We looked for a crystal with a formation energy of -0.487 eV/atom, give or take 0.020 eV/atom, among 13 crystals of space group P3m1. Candidates were calculated one by one with PBE in VASP 6.6.1.

We already have the mean atomic mass for all candidates, as shown here:

| candidate | mean atomic mass (u) |
|---|---|
| Cd2HgSe3 | 110.39 |
| Ga3InN4 | 47.50 |
| Ga4In4As5P3 | 75.36 |
| Zr3Ni2RuSi3 | 64.04 |
| Cd8TeSe3S4 | 87.00 |
| K2Cd2SbP | 75.96 |
| Ga3AlN4 | 36.52 |
| AlGa2In3N6 | 49.58 |
| HgSiBiN | 112.92 |
| Mn5HgTe6 | 103.41 |
| YGaBi2 | 144.15 |
| YGaAs2 | 77.12 |
| MnHgPI | 103.35 |

Earlier results for crystals of space group P3m1 show that those with a higher mean atomic mass mostly have a higher formation energy. This helps decide which candidate to try next.

A first calculation for MnHgPI gives a formation energy of -0.057 eV/atom. Since that is too high, we pick Zr3Ni2RuSi3, whose mean atomic mass is lower at 64.04 u. Its result is -0.497 eV/atom. This is the crystal the search was after, found after two runs.